# Finding the share of Pt replaced by Ir that gives Ni3Pd2Pt3Si4 (Pm) the wanted density of states near the Fermi level

Goal: find the share of Pt replaced by Ir at which the density of states near the Fermi level of Ni3Pd2Pt3Si4 (Pm) is 0.29 states/eV per atom, give or take 0.01 states/eV per atom. The calculations are done with PBE in VASP 6.6.1. Runs can only be done at the following settings: 0, 33.3, 66.7 and 100 %.

Starting at 0 %, we get 0.21 states/eV per atom.

With the first run at one end of the range and its value too low, the remaining choices all lie on one side. Running 33.3 % gives 0.30 states/eV per atom.

This is close enough to the target of 0.29 states/eV per atom, which ends the search after two runs.